At which biaxial strain in the (100) plane does TaVO5 (Pmn2_1) have a minimum direct gap of 1.813 eV? A deviation of up to 0.007 eV is accepted. The search uses AM05 calculations run in SIESTA 5.4.2. Each crystal structure was first relaxed with PBE. The present values were calculated afterwards. No runs can be made at settings other than -3, -1.5, 0, +1.5 and +3 %.

The search starts at −3 %. The result is 1.764 eV. Step one took the extreme setting. The value came out too low. This leaves settings on a single side. −1.5 % is chosen next. The result is 1.797 eV. Moving on in the same direction, the next run is at 0 %. The result is 1.815 eV. The tolerance is met. The search concludes with three runs in total.